# A crystal with the wanted mean nearest-neighbour distance among crystals that contain oxygen

We go through 11 crystals that contain oxygen one at a time, computing the mean nearest-neighbour distance with WC in SIESTA 5.4.2, until one lands within 0.0300 Å of 2.1639 Å. Known beforehand for all candidates, the mean atomic mass is:

| candidate | mean atomic mass (u) |
|---|---|
| Cu4SiCO6 (C2) | 32.52 |
| Ba2NbFeO6 (P4/mmm) | 51.94 |
| TiZn2GeO6 (R3) | 34.73 |
| La2O3 (P-3m1) | 65.16 |
| Ba2SnPbO6 (P4/mmm) | 69.66 |
| Al2SiGeO7 (Cm) | 24.24 |
| Ba2BiSbO6 (R-3) | 70.14 |
| CsGaSeO (Pmm2) | 74.40 |
| Ti2GeO6 (C222) | 29.37 |
| BaMoO4 (I4_1/a) | 49.55 |
| SrO (rock salt) | 51.81 |

For crystals that contain oxygen, earlier results link a higher mean atomic mass to a larger mean nearest-neighbour distance in most cases. That guides which candidate comes next.

We begin the search at BaMoO4, which yields 1.9395 Å.

The result lies below the target. Next is La2O3, whose mean atomic mass is higher (65.16 u), and it yields 2.4273 Å.

We fit a straight line to the last two results and find a mean atomic mass of about 56.73 u. Among the rest, Ba2NbFeO6 (51.94 u) is nearest. It gives 2.1435 Å.

The result meets the target of 2.1639 Å, so this crystal is the answer.